One of 15 crystals of space group P4mm that contain sulfur with a formation energy of -0.33 eV/atom, within a tolerance of 0.03 eV/atom, is sought. The candidates are calculated in turn with rev-vdW-DF2, using VASP.

The table below lists the volume per atom of the candidates, as obtained in earlier calculations.

| candidate | volume per atom (Å³) |
|---|---|
| ZnGeS2 | 21.0 |
| BeSnS2 | 20.6 |
| CoBiS3 | 19.8 |
| MgSnS2 | 24.4 |
| CdSnS2 | 24.4 |
| GeSnS2 | 23.2 |
| MgCuS2 | 20.5 |
| MgSn5S6 | 24.9 |
| Mg3CdS4 | 26.2 |
| Cd4TeSe2S | 24.0 |
| Cu2TeS | 19.3 |
| Mg2Hg2Te2SeS | 24.6 |
| MgTiS3 | 24.5 |
| Cd8Te2Se3S3 | 23.7 |
| Mg2Pb2Te2SeS | 27.9 |

The choice is guided by a trend seen in earlier results for crystals of space group P4mm that contain sulfur: among them, a larger volume per atom mostly goes with a lower formation energy.

As the first candidate, Mg2Hg2Te2SeS is taken. Its formation energy comes out as -0.54 eV/atom. This result is too low, so a crystal with a smaller volume per atom is taken next: GeSnS2, with a volume per atom of 23.2 Å³. It gives -0.32 eV/atom. The target of -0.33 eV/atom is met within the tolerance, and the search among the crystals ends here.